## The pressure at which In5SbP2N2 (R3m) reaches a target mean nearest-neighbour distance

For In5SbP2N2 (R3m), we search for the pressure that brings the mean nearest-neighbour distance to 2.3493 Å. A result within 0.0020 Å counts as a match. The method is PBEsol, and the program is VASP. Only the following settings are possible for the runs: 0, 1, 2, 3 and 4 GPa.

The first result, at 4 GPa, is 2.3174 Å. The value so far is too low. We know that pressure usually brings the atoms closer together. So the next run used 2 GPa. It gave 2.3320 Å. The last two runs give a linear estimate of about −0.4 GPa. The nearest available setting is 0 GPa. It gives 2.3484 Å. The target of 2.3493 Å is met at 0 GPa, with 2.3484 Å. In total we made three runs.